## Screening films with (100) faces that contain tellurium by ionisation energy

The aim is to find, among 10 films with (100) faces that contain tellurium, a crystal whose ionisation energy comes to 5.02 eV within 0.03 eV. The ionisation energy of one candidate at a time is calculated with PBEsol in VASP. The calculations start from crystal structures that had previously been relaxed with PBE.

Earlier calculations supply the band gap of the candidates, and the table below gathers these values.

```
candidate      crystal structure    film  band gap (eV)
In2TeS(100)               Pmn2_1   8.5 Å          1.133
RbCuTe(100)               P4/nmm  11.8 Å          0.572
Zn4CdTe5(100)              I-4m2   4.4 Å          2.068
GaInTeSe(100)                 C2  12.7 Å          0.759
Cd3Te2S(100)               I-4m2   6.8 Å          1.150
B2Te5(100)                  I4/m  16.0 Å          0.602
Pb3TeSe2(100)               Immm  12.8 Å          0.975
Zn3Te2S(100)               I-4m2   4.2 Å          1.753
As2Te3(100)                 C2/m  13.9 Å          0.491
Zn5TeS4(100)               I-4m2   7.9 Å          1.327
```

Earlier results for films with (100) faces that contain tellurium show that those with a larger band gap mostly have a higher ionisation energy, and this guided the choice of candidates. For Zn4CdTe5(100), the first crystal tried, the result is 5.37 eV. The result is too high. A crystal with a smaller band gap is chosen next, namely Zn3Te2S(100), with 1.753 eV, and the calculation gives 5.29 eV. A linear estimate from the last two results suggests a band gap of about 0.690 eV. Among the crystals not yet calculated, GaInTeSe(100) is the closest, at 0.759 eV, and its result is 5.12 eV. To bring the value down, the search turns to B2Te5(100), which has a smaller band gap of 0.602 eV. Its result is 5.02 eV. This crystal is the one that was looked for, and the search stopped here.